Finding the biaxial strain in the (10-10) plane at which ZnS (wurtzite) reaches a target density

At which biaxial strain in the (10-10) plane does the density of ZnS (wurtzite) reach 4.060 g/cm³, within 0.007 g/cm³? This question is answered by calculations with PBE in GPAW 26.7.0. Calculations can be carried out only at the following settings: -1, 0, +1 and +2 %.

A first calculation is made at 0 %. The result is 4.016 g/cm³.

It is known that stretching a crystal usually lowers its density. With the present value too low, the search therefore continues with -1 %, and the result is 4.064 g/cm³. This agrees with the target of 4.060 g/cm³ within the tolerance, which concludes the search after two runs.